We look for the share of Te replaced by Se that brings the volume per atom of SnTe (rock salt) to 29.0 Å³ (tolerance 0.3 Å³), using PBE in Quantum ESPRESSO 7.5. Runs are possible only at 0, 25, 50, 75 and 100 %.

At 100 %, the first result is 27.7 Å³. The first run sits at an end of the available range, and its value is too low. This leaves settings on one side only. The next run uses 50 % and gives 30.4 Å³.

The linear estimate from the last two runs is about 76 %. We run at 75 %, the closest available setting, and get 29.1 Å³. This meets the target of 29.0 Å³ within the tolerance, and the search stops.